# Adjusting share of As replaced by Si to reach a chosen lattice parameter c in BaRu2As2 (I4/mmm)

Calculations with PBEsol in the unnamed plane-wave code were used to find the share of As replaced by Si that brought the lattice parameter c of BaRu2As2 (I4/mmm) to 11.9752 Å, within 0.0050 Å. Runs were possible only at 0, 3.85, 6.25 and 10 %.

Run 1 was made at 3.85 % and gave 11.9834 Å. Since the value was too high and one run gave no direction, the next run was placed at 0 %. Result: 12.0575 Å.

The result moved away from the target, so the setting was changed to 6.25 %, on the other side. Result: 11.9604 Å. The search ended without a match. The target, 11.9752 Å, lay between the results for 3.85 % and 6.25 %, two neighbouring settings, yet both missed it by more than the tolerance. 3.85 % came closest at 11.9834 Å. Linear interpolation put the target at roughly 4.7 %.